Locating the biaxial strain in the (0001) plane that yields a desired density for FePdSi4 (R-3m)

Using VASP 6.6.1 with PBEsol, we search for the biaxial strain in the (0001) plane that brings the density of FePdSi4 (R-3m) to 5.502 g/cm³ within 0.010 g/cm³. Runs can be carried out only at -2.25, -1.5, -0.75 and 0 %, with no intermediate settings.

A first calculation at 0 % returns 5.404 g/cm³. -0.75 % is chosen next because the value is too low and stretching a crystal usually lowers its density. This run gives 5.435 g/cm³. A linear estimate from the last two points places the target near -2.37 %. We run the closest setting, -2.25 %, and obtain 5.532 g/cm³. From a straight line through the last two runs, the target lies near -1.79 %. Running at the nearest setting, -1.5 %, yields 5.482 g/cm³. The target of 5.502 g/cm³ lies between the results for the neighbouring settings -2.25 % and -1.5 %, but neither is within the tolerance. The closest is -1.5 %, with 5.482 g/cm³. Linear interpolation between the two places the target at about -1.80 %.